The question addressed is at which biaxial strain in the (001) plane the mean nearest-neighbour distance of AlIn3As2P2 (Cm) comes to 2.4774 Å, within 0.0020 Å. It is answered with PBEsol calculations in VASP. The available settings are limited to -2, -1, 0, +1 and +2 %.

A value of 2.4829 Å results from the initial run at 0 %.

Because stretching a crystal usually moves its atoms apart, and the value so far is too high, the search was moved to -1 %. A value of 2.4737 Å was found. Between the adjacent settings -1 % and 0 % the result passes 2.4774 Å, but neither run is within the tolerance. The search therefore ends with no setting found. 2.4737 Å, for -1 %, is the closest value, and a straight line between the two results reaches 2.4774 Å at about -0.6 %.